Candidates: 10 crystals of space group R3m. The minimum direct gap of each is calculated in turn with TPSS in VASP 6.6.1 until one reaches 1.839 eV within 0.060 eV. The geometries used here come from an earlier relaxation with PBE+D3(BJ). The table below gives the mean atomic mass of every candidate, which is known beforehand.

| candidate | mean atomic mass (u) |
|---|---|
| In2SeS | 85.2 |
| MoSeS | 69.0 |
| Al2TeSe | 65.1 |
| WS2 | 82.7 |
| GaInSe2 | 85.6 |
| InSbS3 | 66.6 |
| SnPbAs2 | 118.9 |
| InSbSe3 | 94.7 |
| MoSe2 | 84.6 |
| In2TeSe | 109.1 |

The choice of candidate follows a trend seen in earlier results for crystals of space group R3m. There, a higher mean atomic mass mostly comes with a smaller minimum direct gap.

SnPbAs2 is calculated first. Its minimum direct gap is 0.404 eV.

The result is below the target, so the next candidate has a lower mean atomic mass: WS2, at 82.7 u. It gives 1.954 eV.

By a linear estimate from the last two results, the target lies at a mean atomic mass near 85.4 u. GaInSe2, at 85.6 u, is the closest remaining candidate and gives 0.481 eV.

To raise the value, a crystal with a lower mean atomic mass is taken: MoSe2, at 84.6 u. Its result is 1.548 eV.

The mean atomic mass window set by the results and the search rule, 82.7 u to 84.6 u, contains no untried candidate, so the search ends without a match. The closest result was for WS2, which gave 1.954 eV.